The target is a bulk modulus of 129.3 GPa, within 6.0 GPa. There are 8 crystals of three elements to choose from. Each is calculated in turn with AFQMC in the unnamed plane-wave code. Earlier calculations report the mean nearest-neighbour distance for all candidates. The values are collected in the following table.

| candidate | structure | mean nearest-neighbour distance (Å) |
|---|---|---|
| SiPbO3 | cubic perovskite | 2.00 |
| KZnF3 | cubic perovskite | 2.20 |
| CaSiO3 | cubic perovskite | 1.94 |
| SrTiO3 | cubic perovskite | 2.11 |
| SrGeO3 | cubic perovskite | 2.05 |
| MgTiO3 | cubic perovskite | 2.06 |
| RbZnF3 | cubic perovskite | 2.22 |
| CaGeO3 | cubic perovskite | 2.02 |

Among crystals of three elements, a larger mean nearest-neighbour distance mostly goes with a lower bulk modulus. This follows from earlier results and guides the search.

The search begins with SiPbO3. Its bulk modulus is 231.4 GPa.

The value exceeds the target. SrTiO3, whose mean nearest-neighbour distance is larger at 2.11 Å, is calculated next. It gives 192.2 GPa.

Since the value is too high, we move to a larger mean nearest-neighbour distance. The candidate is KZnF3 (2.20 Å), which gives 77.2 GPa.

The search is complete, and it found nothing. Following the search rule, the wanted crystal should have a mean nearest-neighbour distance from 2.11 Å to 2.20 Å. Not one of the untried candidates lies in this span. Over three runs, the closest value was 77.2 GPa, for KZnF3.